Target minimum direct gap 1.24 eV, tolerance 0.05 eV, among 9 crystals of space group Cm that contain arsenic. Calculations one candidate at a time, AM05 in SIESTA. Earlier calculations give the following volume per atom for the candidates.

| candidate | volume per atom (Å³) |
|---|---|
| Ga2AsP | 21.88 |
| Al5AsP4 | 21.21 |
| In5AsP4 | 26.51 |
| GaIn2AsP2 | 25.01 |
| Al6GaSbAs6 | 24.13 |
| Al6GaAs6P | 22.90 |
| Al6GaAs6N | 20.86 |
| B4SbAs3 | 14.91 |
| GaAl3As4 | 23.29 |

For crystals of space group Cm that contain arsenic, volume per atom and minimum direct gap have mostly moved in opposite directions in earlier results: a larger volume per atom, a smaller minimum direct gap. Candidates are picked accordingly.

First candidate: Al5AsP4, with a minimum direct gap of 1.76 eV. The result is too high. The next candidate is Al6GaSbAs6, with a larger volume per atom of 24.13 Å³. It gives 1.24 eV. This crystal meets the target within tolerance, found after two runs. End of search.